Searching among crystals of space group R3 for a prescribed band gap

The question is which of 11 crystals of space group R3 has a band gap of 1.8 eV, to within 0.2 eV. The band gap is calculated for one candidate at a time with Quantum ESPRESSO at the PBE level.

From earlier work, the formation energy is available for each of the candidates, and is collected in the following table.

```
candidate,formation energy (eV/atom)
AlRu2BiO6,-1.24
Si3Ge,0.02
Mg2ZrGeO6,-2.57
ScGa2InO6,-2.14
MgSeO,-1.31
LiSn2SbO6,-1.49
LaScAlBiO6,-2.64
YIn3O6,-2.04
Y3GaO6,-3.03
CsTlPb2F6,-2.35
ScTiBi2O6,-2.16
```

The choice is guided by earlier results for crystals of space group R3, in which the band gap is mostly smaller where the formation energy is higher. First in line is MgSeO, with a calculated band gap of 1.4 eV. This is too low, so a crystal with a lower formation energy is taken next: LiSn2SbO6, whose formation energy is -1.49 eV/atom. It gives 1.5 eV. As the result falls short of the target, the next candidate should have a lower formation energy. YIn3O6, with -2.04 eV/atom, yields 1.9 eV. The target of 1.8 eV is matched to within the tolerance, and the search among the crystals stops here.